## On the strain along [110] under uniaxial stress required for a given mean nearest-neighbour distance of Sr2HfRuO6 (I4/m)

The question considered here is which strain along [110] under uniaxial stress gives Sr2HfRuO6 (I4/m) a mean nearest-neighbour distance of 2.139 Å, to within 0.002 Å. It is answered with SevenNet-l3i5 calculations carried out in SevenNet. The set of settings at which calculations were possible is limited to -2.4, -1.2, 0, +1.2 and +2.4 %.

The starting point is 0 %, for which the calculation returns 2.144 Å. The search has so far produced a value that is too high. As stretching a crystal usually moves its atoms apart, the next run is made at -2.4 %, which returns 2.129 Å. The last two results, joined by a straight line, indicate a setting of about -0.8 %. The next run uses the closest available value, -1.2 %, and gives 2.136 Å. Between the adjacent settings -1.2 % and 0 % the result passes the target of 2.139 Å, but neither lies within the tolerance. The nearest result is that of -1.2 %, namely 2.136 Å. By linear interpolation, the target would be reached at about -0.8 %.